This entry searches 10 crystals of space group Fm-3m for one with a band gap of 2.6 eV, within 0.1 eV. Candidates are calculated one by one with HSE06@PBE in GPAW. Structures were relaxed with PBEsol before these calculations. Candidates and their known mean atomic mass:

\begin{tabular}{lr}
\hline
candidate & mean atomic mass (u) \\
\hline
Cs2AgAsCl6 & 66.13 \\
Sr2CaMoO6 & 40.73 \\
Na2TaNbO6 & 41.58 \\
Rb2NaRhF6 & 41.08 \\
Sr2CaWO6 & 49.52 \\
Cs2GePbBr6 & 102.51 \\
Ca2ZrHfO6 & 44.59 \\
TaAlPb2O6 & 71.83 \\
KNa2TlF6 & 40.34 \\
Cs2TeBr6 & 96.98 \\
\hline
\end{tabular}

For crystals of space group Fm-3m, earlier results indicate that the band gap is mostly smaller where the mean atomic mass is higher. The search uses this to decide which candidate to try.

1. Starting with TaAlPb2O6 gives a band gap of 3.7 eV.
2. This is too high. The next candidate is Cs2TeBr6, whose mean atomic mass is higher, at 96.98 u. It gives 2.6 eV.

This is the crystal searched for. The search ends.